At what strain along [100] under uniaxial stress does the minimum direct gap of Si3Ge3N8 (Imm2) reach 2.011 eV, to within 0.005 eV? We answer this with calculations using PBE+D3(BJ) in CP2K. The crystal structures used here had been relaxed beforehand with another method, PBE. We are restricted to the settings 0, +0.75, +1.5 and +2.25 %, and no other runs can be performed.

Starting at +2.25 %, we find 1.949 eV.

With the first setting taken from one end of the range, the value it gives is too low, and so the search can only continue in one direction. Moving on to +1.5 %, we obtain 1.980 eV.

A linear estimate from the last two points puts the target at roughly +0.75 %, so the next run is at +0.75 %, the nearest setting we can use. It yields 2.014 eV.

This falls within the tolerance, and with it the search ends after three runs in all.